The aim here is to find the thickness of a hydrogen-capped film with (111) faces that gives Si (diamond) an ionisation energy of 4.911 eV within 0.010 eV. All calculations were done with r2SCAN in VASP. Only 6.3, 9.4, 12.6 and 15.7 Å can be used as settings.

I started at 15.7 Å, which gives 4.877 eV. The value from the first run, taken at an end of the range, was too low. The settings left to try all lie on the same side of it. Of these, 9.4 Å is next, with a result of 4.966 eV. Since the results at 9.4 Å and 15.7 Å bracket the target, the next run was at 12.6 Å, between the two. It yields 4.911 eV. That is close enough to the target of 4.911 eV, and no further runs were needed.